Search over strain along [001] under uniaxial stress for a chosen transverse strain in ZrHf3O8 (P-42m)

At which strain along [001] under uniaxial stress does the transverse strain of ZrHf3O8 (P-42m) come to 0.11 %, within 0.02 %? Calculations with PBE in CP2K are used to answer this. Calculations are available only at the following settings: -2, -1, +1 and +2 %.

A first calculation at +1 % gives -0.09 %.

The next run uses -1 % and gives 0.10 %. This choice follows from the value so far being too low, since a crystal that is stretched in one direction usually shrinks across it.

That is close enough to 0.11 %, and no further runs are made. In total two runs were needed.